### Finding the biaxial strain in the (001) plane that gives ZnSe (rock salt) a desired Fermi velocity

This section seeks the biaxial strain in the (001) plane at which ZnSe (rock salt) attains a Fermi velocity of 4.65 ×10⁵ m/s, to within 0.01 ×10⁵ m/s, using WC as implemented in Elk. The calculations start from crystal structures that had already been relaxed with r2SCAN. Calculations are available only at 0, +1, +2 and +3 %, so the answer can be given only in terms of these settings.

The search begins at +1 %, where the calculation yields 4.73 ×10⁵ m/s. This is too high, and a single run does not show in which direction the setting should move, so a second run is made at 0 %, giving 4.80 ×10⁵ m/s. From a straight line through the last two results, the target should be reached at about +2.1 %, and the run at the nearest available setting, +2 %, yields 4.65 ×10⁵ m/s. The result is thus within the tolerance, which concludes the search after three runs.